# Finding the biaxial strain in the (001) plane at which Co3Ni3Pd2 (Pm) reaches a chosen in-plane stress

Our question concerns Co3Ni3Pd2 (Pm): for which biaxial strain in the (001) plane is its in-plane stress equal to 3.9 GPa, within a tolerance of 0.8 GPa? We answer it by calculation, using MACE 0.3.16 with MACE-MPA-0. The available settings are limited to -2, -1, +1 and +2 %, and the answer must be sought among these.

Our starting point is -2 %, which gives -8.7 GPa.

The value so far is too low. We know that more stretching needs more tensile stress, so the next setting to try is +1 %. It gives 3.4 GPa.

This lies within the tolerance, and we stop the search at this point.